Using PET-OMat-S in UPET 0.3.1, we calculated the surface energy for one candidate at a time in order to find which of 11 films that contain scandium reaches 1.58 J/m² within 0.04 J/m².

The table below gives the mean nearest-neighbour distance of every candidate as known from previous calculations.

| candidate | crystal structure | film | mean nearest-neighbour distance (Å) |
|---|---|---|---|
| Sc3AlCu2(101) | P4/mmm | 6.1 Å | 2.704 |
| Sc3RuC4(100) | Immm | 8.2 Å | 1.857 |
| Y2ScAlO6(11-20) | P-6m2 | 5.3 Å | 1.978 |
| Sc3GaIn2N6(010) | C2/m | 9.6 Å | 2.124 |
| ScCd3(0001) | P6_3/mmc | 9.6 Å | 3.036 |
| Sc3GaN4(100) | I4/mmm | 4.5 Å | 2.120 |
| MgSc2N(11-20) | P6_3/mmc | 6.4 Å | 2.307 |
| YSc2In2N5(110) | I4mm | 7.0 Å | 2.251 |
| ScIn2N3(100) | Cmc2_1 | 5.3 Å | 2.089 |
| Cs2KScCl6(110) | Fm-3m | 7.8 Å | 2.763 |
| ScTaC2(11-20) | R-3m | 4.8 Å | 2.172 |

In previous work on films that contain scandium, crystals with a larger mean nearest-neighbour distance were found for the most part to have a lower surface energy. This observation informed the order in which candidates were examined.

The first candidate, Sc3GaN4(100), gave a surface energy of 0.92 J/m².

To raise the value, a candidate with a smaller mean nearest-neighbour distance was selected. Sc3RuC4(100), with 1.857 Å, gave 1.56 J/m².

As the value lies within the tolerance, this is the crystal sought, found after two runs.